Which biaxial strain in the (0001) plane brings the mean nearest-neighbour distance of Pb2SeS (R-3m) to 2.9872 Å, within 0.0010 Å, was established by successive PBEsol calculations with GPAW. Only the settings -1.5, -0.75, 0, +0.75 and +1.5 % can be examined, as the runs are restricted to these values.

A first run at 0 % produces 2.9778 Å. Because stretching a crystal usually moves its atoms apart, a result that is too low points to the side of the range where +0.75 % lies, and the run at that setting gave 2.9848 Å. The last step went in the right direction but not far enough, so the next calculation is made further on, at +1.5 %. It gives 2.9913 Å. No available setting meets the target of 2.9872 Å within the tolerance. It falls between the results of the adjacent settings +0.75 % and +1.5 %, of which +0.75 % comes closest with 2.9848 Å. Linear interpolation between them places the target at roughly +1.03 %.

A summary of every run described above, listed in chronological order, is provided in the table below.

```
strain (%)  mean nearest-neighbour distance (Å)
0                                        2.9778
0.75                                     2.9848
1.5                                      2.9913
```